Finding the biaxial strain in the (001) plane at which SrTi2PbO6 (P4/mmm) reaches a set in-plane stress

Target for SrTi2PbO6 (P4/mmm): an in-plane stress of 4.15 GPa, within 0.80 GPa. I vary the biaxial strain in the (001) plane and calculate each setting with PBE in the unnamed plane-wave code. The settings available to me are -2.4, -1.2, +1.2 and +2.4 %, and no others.

Starting point: -2.4 %, giving -8.89 GPa. More stretching needs more tensile stress. With the current value too low, that points me to -1.2 %, and the run there gives -4.16 GPa. The linear estimate from the last two runs is about +0.9 %. Nearest setting available: +1.2 %. Result: 3.67 GPa. +1.2 % meets the target: 3.67 GPa, after three runs.